Al4As2PN (Cm): in-plane stress against biaxial strain in the (001) plane

Aim: find the biaxial strain in the (001) plane at which Al4As2PN (Cm) has an in-plane stress of 2.843 GPa, within 0.300 GPa. Method: GFN1-xTB, run in tblite 0.8.0. Runs are possible only at -3, -1.5, +1.5 and +3 %.

Starting at +1.5 %, the value comes out at 1.589 GPa. +3 % is tried next because the value so far is too low and more stretching needs more tensile stress. The result is 3.037 GPa. This lies close enough to the target of 2.843 GPa, and the search stops after two runs. Between the runs, an interpolation puts exactly 2.843 GPa at about +2.80 %.